Finding a target mean nearest-neighbour distance among crystals of two elements

Calculations with HSE06 in VASP are used to identify which of 14 crystals of two elements reaches a mean nearest-neighbour distance of 2.23 Å, within 0.06 Å, by taking the candidates one at a time.

The mean atomic mass is already known for every candidate, and the table below lists it.

```
candidate             mean atomic mass (u)
CdO (P6_3/mmc)                        64.2
PbTe (rock salt)                     167.4
ZrO2 (Pbcn)                           41.1
GeO2 (P3_121)                         34.9
FeSi (P2_13)                          42.0
MgS (P3m1)                            28.2
BaPb3 (Cu3Au type)                   189.7
GaP (zinc blende)                     50.3
GeO2 (P3_221)                         34.9
SiO2 (I-42d)                          20.0
MnS (wurtzite)                        43.5
BaPb2 (CdI2 type)                    183.9
ZrO2 (I4_1/amd)                       41.1
Al2Pt (antifluorite)                  83.0
```

Since earlier results for crystals of two elements show that a higher mean atomic mass mostly goes with a larger mean nearest-neighbour distance, the mean atomic mass of each candidate serves as a guide in choosing which one to try.

Taking MnS first, we obtain 2.46 Å. Being above the target, the result points toward a lower mean atomic mass, so we calculate SiO2 (20.0 u) and find 1.61 Å. Because the last value is too low, the next candidate should have a higher mean atomic mass. FeSi, at 42.0 u, is chosen and yields 2.24 Å. This crystal is therefore the one the search was looking for.